The goal is to find the thickness of a hydrogen-capped film with (110) faces at which the band gap for Si (diamond) comes to 0.74 eV, within 0.03 eV. I ran PBEsol calculations in GPAW at several settings. For the geometries, I used structures that had already been relaxed with PBE, a different method. The calculations can only be done at 5.8, 9.7, 13.6 and 17.4 Å. Any answer has to come from that set.

The first setting tried is 5.8 Å, which gives 1.40 eV.

Since the first run used an extreme setting and its value was too high, the search can only move one way from there. The next run, with 13.6 Å, gave 0.82 eV.

Still not there, though the change went the right way. The next run, at 17.4 Å, gives 0.75 eV.

That sits within the tolerance of the target, so no further runs are needed. Total: three runs.